Locating a required density among crystals of space group C2/m

With PET-OMAD-S in UPET 0.3.1, 9 crystals of space group C2/m are calculated one at a time until a density within 0.300 g/cm³ of 4.962 g/cm³ is found. For each candidate the mean atomic mass is known in advance. The table gives these values.

| candidate | mean atomic mass (u) |
|---|---|
| Pb10SeS9 | 121.98 |
| GeSn | 95.67 |
| Na3Sc2InS6 | 38.84 |
| WSiGe | 94.85 |
| InTe | 121.21 |
| W7Mo | 172.85 |
| Sc3GaN4 | 32.58 |
| MgZn4O5 | 36.58 |
| V2CdO6 | 34.48 |

Within crystals of space group C2/m, the mean atomic mass and the density have so far tended to rise together, those with a higher mean atomic mass mostly having a higher density. This informs the selection.

Candidate 1: W7Mo. Result: 18.325 g/cm³. Since the value lies above the target, Sc3GaN4 is chosen for its lower mean atomic mass of 32.58 u. Its result is 5.039 g/cm³. That identifies the crystal in question, and the search stops here.